The lattice thermal conductivity at 300 K of P3N5 (Imm2) depends on the pressure. We seek the setting that gives 95.6 W/(m K), within 1.0 W/(m K), using calculations with PBEsol in VASP. Calculations are available only at the following settings: 0, 4, 8 and 16 GPa.

The first run, at 16 GPa, gives 113.2 W/(m K).

The first run was made at the extreme setting, and the value obtained is too high. Only settings on one side remain, so 4 GPa is taken next. It gives 95.5 W/(m K).

This agrees with the target within the tolerance, and the search concludes.

Interpolated between the runs, the setting for exactly 95.6 W/(m K) is about 4.07 GPa.